### A worked search: effective electron mass across crystals that contain magnesium

We have 12 crystals that contain magnesium. We want one with an effective electron mass of 0.15 mₑ, give or take 0.03 mₑ. Each candidate is calculated in turn, using PBEsol in Quantum ESPRESSO 7.5.

From earlier calculations, we have the following values of minimum direct gap.

| candidate | structure | minimum direct gap (eV) |
|---|---|---|
| MgPbSeS | P3m1 | 1.7 |
| Mg2Cd2TeSe3 | P3m1 | 0.9 |
| Mg3CdS4 | P-43m | 2.6 |
| Ca2MgP2H4O10 | P-1 | 5.7 |
| Mg2VBO6 | R3 | 3.1 |
| BaMgZrTiO6 | F-43m | 1.5 |
| MgCd2SeS2 | Imm2 | 1.4 |
| Mg2SiO4 | spinel | 4.9 |
| MgWPb2O6 | Fm-3m | 2.7 |
| MgZn5Te6 | P3m1 | 1.3 |
| Mg3BeO4 | P3m1 | 3.9 |
| MgCd2Se3 | Imm2 | 1.1 |

For crystals that contain magnesium, past results show a trend. When the minimum direct gap is larger, the effective electron mass is mostly larger as well. We let this guide the search.

Candidate one is MgWPb2O6, with a result of 0.95 mₑ.

Since the value exceeds the target, the next candidate should have a smaller minimum direct gap. This is MgCd2Se3, at 1.1 eV, which yields 0.11 mₑ.

Draw a straight line through the last two results. It puts the target at a minimum direct gap of about 1.2 eV. Of the candidates left, MgZn5Te6 comes nearest, at 1.3 eV. It gives 0.09 mₑ.

With MgZn5Te6, we got further from the target, not closer. The rule of thumb failed here. Other factors matter besides the minimum direct gap. The search continues. To bring the value up, the next candidate has a larger minimum direct gap: MgCd2SeS2 (1.4 eV). The result is 0.15 mₑ.

So this is the crystal that matches the target of 0.15 mₑ. The search ends.